We sought the share of P replaced by Sb at which the gap between filled and empty levels of InP (wurtzite) reaches 0.636 eV, within 0.060 eV, using r2SCAN calculations in VASP. Runs can be carried out only at 0, 5.56, 12.5 and 25 %, with no intermediate settings.

Starting at 5.56 %, we obtain 0.930 eV. The result lies above the target. Because the direction of change is not yet known, a second run at 0 % was performed, which gives 1.101 eV. According to a linear estimate from the last two runs, the target is reached at about 15.1 %. At 12.5 %, the closest available setting, we find 0.632 eV. Since this is within the tolerance, the search is complete after three runs.